The question here is which strain along [11-20] under uniaxial stress gives CdAuSn2 (P-6m2) a transverse strain of -0.48 %, within 0.10 %. I calculated it with PBE in VASP. The only settings available for runs are -2.4, -1.2, +1.2 and +2.4 %.

I started at -1.2 %, which gives 0.49 %. The result so far is too high. Since a crystal that is stretched in one direction usually shrinks across it, I moved to +1.2 %, which gives -0.46 %. This lies within the tolerance, which ends the search after two runs.